Which biaxial strain in the (111) plane brings the electron mean free path at 300 K of Ca (fcc) to 18.70 nm, within 0.20 nm? The answer is sought with PBEsol in the unnamed code. Calculations are available only at the following settings: -1, 0, +1 and +2 %.

A first calculation at 0 % yields 15.84 nm. The result falls short of the target. A second run at +2 %, needed to find the direction, yields 18.67 nm. The search is complete, since the result now meets the target of 18.70 nm within the tolerance. It used two runs.